At which biaxial strain in the (0001) plane does the mean nearest-neighbour distance of BaSnF6 (R-3) reach 2.086 Å, within 0.001 Å? We answer this with r2SCAN calculations in VASP 6.6.1. Runs are only possible at the settings -0.75, 0, +0.75 and +1.5 %.

The first run, at 0 %, gives 2.083 Å.

The value so far is too low. Since stretching a crystal usually moves its atoms apart, the next setting is +0.75 %, which gives 2.086 Å.

That is close enough to the target of 2.086 Å, and no further runs are needed.